The search is among 10 crystals of space group P4/mmm that contain nickel. The target is a maximum atomic spin moment of 3.157 μB, within 0.060 μB. Calculations are made singly, with AM05 in VASP 6.6.1. The volume per atom of each candidate is known from earlier calculations. The values are listed below.

| candidate | volume per atom (Å³) |
|---|---|
| MnFe2NiPt2 | 12.82 |
| CoNiC2 | 7.57 |
| FeCoNi5Pd | 11.07 |
| Co2Ni5Pt | 11.00 |
| MnFeNi5Pd | 11.29 |
| Mn2ZnNi | 12.27 |
| FeNi5PdRe | 11.52 |
| Mn2Ni5Pt | 11.41 |
| Fe3Co2Ni | 10.93 |
| Fe2Ni5Pt | 11.25 |

The choice is guided by earlier results for crystals of space group P4/mmm that contain nickel. In these, a larger volume per atom mostly went with a larger maximum atomic spin moment.

For Fe3Co2Ni, taken first, a maximum atomic spin moment of 2.686 μB is found. Too low a value is found. Next comes FeNi5PdRe, whose volume per atom is larger, at 11.52 Å³. The result is 3.011 μB. The result is too low. A larger volume per atom is therefore sought. Mn2ZnNi is chosen (12.27 Å³), and it gives 3.127 μB. The target of 3.157 μB is met by this crystal. The search stops here.